### A crystal with the target effective hole mass among crystals that contain aluminium

The question is which of 15 crystals that contain aluminium reaches an effective hole mass of 0.08 mₑ within 0.02 mₑ. Each candidate gets its own r2SCAN calculation in VASP 6.6.1. Earlier calculations give the following band gap for the candidates:

\begin{tabular}{lrr}
\hline
candidate & structure & band gap (eV) \\
\hline
Al3Ga3As4P2 & P1 & 1.78 \\
AlGa4P4N & Cm & 0.58 \\
AlGa4As5 & R3m & 1.11 \\
AlIn2SbAs2 & Imm2 & 0.40 \\
Al2GaP3 & Imm2 & 1.92 \\
AlGa4InAs6 & P3m1 & 0.54 \\
Y2Sc3Al2InN8 & Pmm2 & 1.11 \\
AlGaIn3As4P & Cm & 0.71 \\
Al8In2Sb2As3P5 & Cm & 0.73 \\
Al4SbAsP2 & P-42m & 0.89 \\
AlGa5Sb4As2 & Cm & 0.38 \\
Y6ScAlN8 & P2/m & 0.61 \\
La2YAlO6 & C2/m & 4.44 \\
Al3InAs2P2 & P-4m2 & 1.65 \\
Sc2Al2GaN5 & C2/m & 1.63 \\
\hline
\end{tabular}

I rely on a trend seen in earlier results for crystals that contain aluminium: those with a larger band gap mostly have a larger effective hole mass.

1. My first calculation is for Al3InAs2P2. The result is 0.29 mₑ.
2. Too high, so I move to a smaller band gap and pick Al4SbAsP2 (0.89 eV). The result is 0.28 mₑ.
3. To bring the value down I go to a smaller band gap: AlGa5Sb4As2 at 0.38 eV gives 0.08 mₑ.

This crystal meets the target within the tolerance, and I stopped after three runs.